Here we search for the biaxial strain in the (0001) plane that brings the volume per atom of Cs2ClF (R-3m) to 33.4 Å³, to within 0.1 Å³. Each trial is a calculation with PBEsol in Quantum ESPRESSO. Only -1.2, 0, +1.2 and +2.4 % are available as settings for the runs, and any answer must be chosen from among them.

Our first calculation, at 0 %, yields 32.7 Å³.

With a value that is too low, we can use what physics tells us to pick the next setting. In this case stretching a crystal usually gives it more volume, which points toward +1.2 %, and that setting gives 33.0 Å³.

A linear estimate from the last two runs points to roughly +2.8 %. The nearest setting we can use is +2.4 %, which gives 33.4 Å³.

This is close enough to 33.4 Å³ to count as a match, so no further runs are needed. In total we made three runs.